Which of 9 crystals of space group P-42m has a bulk modulus of 33 GPa, within 3 GPa? We calculate the bulk modulus for one candidate at a time, with MACE-MPA-0 in MACE.

The mean nearest-neighbour distance of every candidate is already known from earlier calculations. Here they are.

<table>
<tr><th>candidate</th><th>mean nearest-neighbour distance (Å)</th></tr>
<tr><td>AlGaIn2As4</td><td>2.55</td></tr>
<tr><td>AlGaIn2P4</td><td>2.45</td></tr>
<tr><td>AlGaIn2Sb4</td><td>2.74</td></tr>
<tr><td>ZrHf2NbO8</td><td>2.04</td></tr>
<tr><td>AlGaIn2N4</td><td>1.99</td></tr>
<tr><td>Ga2FeTe4</td><td>2.64</td></tr>
<tr><td>ScIn6BN8</td><td>1.99</td></tr>
<tr><td>Al5Ga3Au4</td><td>2.63</td></tr>
<tr><td>MgCd3Se2S2</td><td>2.57</td></tr>
</table>

Earlier results for crystals of space group P-42m show a pattern. Those with a larger mean nearest-neighbour distance mostly have a lower bulk modulus. This guides the choice of the next candidate.

For ScIn6BN8, the first candidate, the bulk modulus is 120 GPa. That is too high. So the next crystal should have a larger mean nearest-neighbour distance. We pick AlGaIn2P4, with 2.45 Å. It gives 81 GPa. Too high. Ga2FeTe4 has a larger mean nearest-neighbour distance, namely 2.64 Å, so it comes next. It gives 34 GPa. That is close enough to 33 GPa. The search among the crystals ends here.